**Crystals that contain antimony: looking for a chosen effective electron mass**

We look for a crystal with an effective electron mass of 0.179 mₑ, give or take 0.010 mₑ, among 11 crystals that contain antimony. The effective electron mass is computed for one candidate after another, with r2SCAN in GPAW 26.7.0. The geometries come from an earlier relaxation with PBE.

For each candidate, the minimum direct gap from earlier calculations is as follows.

\begin{tabular}{lr}
\hline
candidate & minimum direct gap (eV) \\
\hline
Al3Sb2As (P3m1) & 0.8 \\
AlGaSbAs (P3m1) & 0.6 \\
B3SbAsP (P3m1) & 1.6 \\
Al2GaSb2As (P3m1) & 0.5 \\
AlGaSbAs (Cm) & 0.8 \\
Al8Sb3As5 (Cm) & 1.1 \\
Al4Sb3As (P-4m2) & 1.3 \\
SrLaZnSbO6 (F-43m) & 2.7 \\
Al4Sb2AsP (Pm) & 1.1 \\
K2NbSbO6 (Fm-3m) & 2.6 \\
Al2Ga2Sb3As (Cm) & 0.6 \\
\hline
\end{tabular}

In earlier results for crystals that contain antimony, the ones whose minimum direct gap is larger mostly have an effective electron mass that is larger, so the minimum direct gap is a useful guide here. To start, we calculate Al3Sb2As and get 0.123 mₑ. Below the target. Al4Sb3As has a larger minimum direct gap, 1.3 eV, and gives 0.180 mₑ. So this is the one, and no further candidates need checking.